Which of 13 crystals of space group P-3m1 has a density of states near the Fermi level of 0.29 states/eV per atom, within 0.02 states/eV per atom? Density of states near the Fermi level is calculated for one candidate at a time with PBEsol in GPAW. Input structures: relaxed with rev-vdW-DF2. The candidates and their known mean atomic mass:

```
candidate  mean atomic mass (u)
VSnSe2S2                  65.29
HfTiSe4                   90.37
Zr2VSe6                   78.58
FeCl2                     42.25
VPt2Se6                  101.66
FeI2                     103.21
HfVSe2S2                  75.25
Ga2Ge2Te5                102.52
Hf2VSe6                   97.97
VSn2Se6                   84.69
CrTe2                    102.40
InAgB2C2                  44.72
CuAgB2C2                  36.18
```

Trend used for selection, valid for crystals of space group P-3m1: a higher mean atomic mass usually goes with a higher density of states near the Fermi level, according to earlier results.

For CrTe2, the first candidate, the calculation gives 0.50 states/eV per atom. The result exceeds the target. The next choice, VSn2Se6, has a lower mean atomic mass of 84.69 u and gives 0.39 states/eV per atom. Linear estimate from the last two results: mean atomic mass ≈ 68.59 u. Nearest remaining candidate: VSnSe2S2 (65.29 u), result 0.28 states/eV per atom. This crystal fits the search, which ends after three runs.